Calculations with r2SCAN in VASP are made, one candidate after another, to find which of 11 crystals that contain magnesium reaches an effective electron mass of 0.405 mₑ within 0.030 mₑ.

For each of the candidates, the band gap is already known from previous calculations and is shown below.

```
candidate           band gap (eV)
Mg4Ga2Ag2Se7S (Pm)          2.135
MgS (wurtzite)              4.154
Mg2SiO4 (I-42d)             5.296
MgZnPI (Pmm2)               1.839
CaMg2PN (P4/mmm)            0.641
Mg2ZnCdO4 (Pm)              1.628
CaMgAsBr (Pmm2)             1.474
MgZnSiGeO6 (Cc)             3.808
Sr2CaMgC4O12 (Pm)           5.170
Mg4AsBr4Cl (P-6)            2.518
Mg6CdHgF16 (C2/m)           3.985
```

The choice follows a trend seen in earlier results for crystals that contain magnesium, in which a larger band gap mostly goes with a larger effective electron mass.

The search begins with Mg6CdHgF16. Its effective electron mass is calculated to be 1.018 mₑ.

A smaller band gap is called for, as the last value was too high. For Mg4Ga2Ag2Se7S, with a band gap of 2.135 eV, the calculation gives 0.185 mₑ.

A straight line through the preceding two results points to a band gap of about 2.624 eV. The candidate nearest this value is Mg4AsBr4Cl (2.518 eV), for which 0.282 mₑ is obtained.

As the result falls short of the target, the next candidate should have a larger band gap. MgZnSiGeO6, with 3.808 eV, gives 0.402 mₑ.

The search thus ends with this crystal, whose value matches the target of 0.405 mₑ within the tolerance.